Which of 13 crystals of space group C2 has a band gap of 1.4 eV, within 0.1 eV? To answer this, the band gap is calculated with r2SCAN in VASP 6.6.1 for one candidate after another. Earlier calculations give the mean nearest-neighbour distance of each candidate, as listed below.

| candidate | mean nearest-neighbour distance (Å) |
|---|---|
| B5As2P3 | 1.9813 |
| HfSnTe2Se2 | 2.5995 |
| ZrSi3Ge2N8 | 1.7672 |
| Cd2AsP3 | 2.3575 |
| HfTaN2 | 2.1806 |
| Cu3SbTe2S2 | 2.3780 |
| ZnCu2SnSeS3 | 2.3329 |
| In2Ag2TeSe3 | 2.6478 |
| Al3Mo3SiGe2 | 2.5914 |
| Cd4Bi6ICl | 2.8251 |
| TiSi2O6 | 1.6402 |
| SiGe2SnO8 | 1.7125 |
| Al3InCu2Au2Te8 | 2.6306 |

Since earlier results for crystals of space group C2 mostly pair a larger mean nearest-neighbour distance with a smaller band gap, the mean nearest-neighbour distance of each candidate serves as a guide to its band gap.

The first candidate is HfSnTe2Se2, and its band gap comes out at 0.7 eV.

Since the value is too low, the next choice is Cu3SbTe2S2, with a smaller mean nearest-neighbour distance of 2.3780 Å. The result is 0.0 eV.

For Cu3SbTe2S2, the value moved away from the target rather than toward it. The mean nearest-neighbour distance is therefore not all that counts, and the search goes on. Since the value is too low, the next choice is B5As2P3, with a smaller mean nearest-neighbour distance of 1.9813 Å. The result is 1.4 eV.

That value is close enough to 1.4 eV, so this crystal is the one sought, found after three runs.